Calculations with rSCAN in VASP determine at which thickness of a film with (110) faces the band gap of PbSe (rock salt) reaches 1.39 eV within 0.04 eV. All crystal structures were relaxed beforehand with PBE. Computations were restricted to 4.4, 8.8, 13.2 and 17.6 Å.

At 13.2 Å, the first run yields 1.19 eV.

This falls short of the target, and a single point does not show which way to move. A run at 8.8 Å gives 1.40 eV. At 8.8 Å, the result of 1.40 eV meets the target. The search took two runs.